**Determination of the share of Te replaced by Se required for a target entropy at 298 K in CdTe (zinc blende)**

The aim was to identify the share of Te replaced by Se at which CdTe (zinc blende) has an entropy at 298 K of 46.86 J/(K·mol of atoms), within 0.20 J/(K·mol of atoms). To this end, PET-OMAD-S calculations were carried out with UPET. Only the settings 25, 50, 75 and 100 % could be sampled in the calculations.

The search was started at 100 %, where 43.26 J/(K·mol of atoms) was found.

The first run was performed at an end of the range of settings and fell short of the target. The remaining candidates therefore lay on one side only, and the calculation was repeated with 75 %, giving 44.36 J/(K·mol of atoms).

Linear estimation from the last two runs gives approximately 18 %. The calculation was therefore performed at 25 %, the nearest setting available, and gave 46.76 J/(K·mol of atoms).

This is within the tolerance, and the search was therefore ended.